## Matching a wanted ionisation energy within films that contain sulfur

Which of these 10 films that contain sulfur comes to an ionisation energy of 5.20 eV, within 0.08 eV? Each is calculated in turn with HSE03 using VASP. The geometries come from an earlier relaxation with PBE.

For each candidate, the band gap is already known from previous calculations:

```
candidate,crystal structure,film,band gap (eV)
Be3Se2S(11-20),–,"11 Å, S at the surface",3.83
CdBiS2Br(110),C2/m,7.8 Å,2.67
Sc2CS(11-20),P3m1,5.7 Å,1.45
SnPb2TeS2(11-20),P3m1,6.5 Å,0.76
Pb2SeS(11-20),R-3m,8.6 Å,1.74
AlAgSeS(010),Cc,12.5 Å,2.47
Li2S(111),antifluorite,16.5 Å,4.20
CdS(11-20),–,"8 Å, S at the surface",2.62
Ge2TeS(010),Cm,8.1 Å,1.30
Pb3Te2S(10-10),P-3m1,11.7 Å,0.74
```

Within films that contain sulfur, earlier results link a larger band gap to a higher ionisation energy in most cases. This points the search to the next candidate.

The first candidate is Be3Se2S(11-20), with an ionisation energy of 6.52 eV. The result is above the target. We turn to AlAgSeS(010), whose band gap is smaller at 2.47 eV, and obtain 6.34 eV. The last value is too high. A smaller band gap points to Ge2TeS(010), at 1.30 eV, which gives 5.23 eV. With a value this close to the target of 5.20 eV, this crystal is the answer, found after three runs.